Calculations with PBE0@PBE in GPAW are used to find the shear strain between [11-20] and [1-100] at which the minimum direct gap of GaAlN2 (P3m1) is 5.01 eV, within 0.02 eV. The crystal structures used here had previously been relaxed with LDA. Runs can be performed at 0, +2.25, +4.5 and +6.75 % and at no other settings.

The first run, at +4.5 %, gives 4.89 eV. This is below the target. To establish which way the value changes, a second run is made at +2.25 %, with the result 4.98 eV. Since the last step moved towards the target without reaching it, the setting is advanced further, to 0 %, where the value is 5.06 eV. The search ends without a suitable setting. Although 5.01 eV lies between the results for the adjacent settings 0 % and +2.25 %, both fall outside the tolerance. The nearer result is that for +2.25 %, 4.98 eV, and a straight line between the two reaches the target at about +1.4 %.